The target is a minimum direct gap of 1.233 eV for ZnCd3Te2Se2 (Cm), with a tolerance of 0.009 eV. Runs with GLLB-SC in GPAW are made at different values of the strain along [001] under uniaxial stress until it is met. All calculations start from structures that had been relaxed with r2SCAN. No settings other than -3, -2, -1 and 0 % can be run.

The first setting tried is 0 %. It gives 1.110 eV. The opening run, at an outermost setting, returned a value below the target. All remaining candidates lie on one side of it. The search continues with -2 %, which gives 1.206 eV. A linear estimate from the last two results points to about -2.6 %. The closest setting that can be used is -3 %. It yields 1.252 eV. The settings -3 % and -2 % are neighbours, and their results enclose the target of 1.233 eV. Both fall outside the tolerance. Of the two, -3 % is closer, with 1.252 eV. The target would be reached at about -2.6 % on a straight line between them.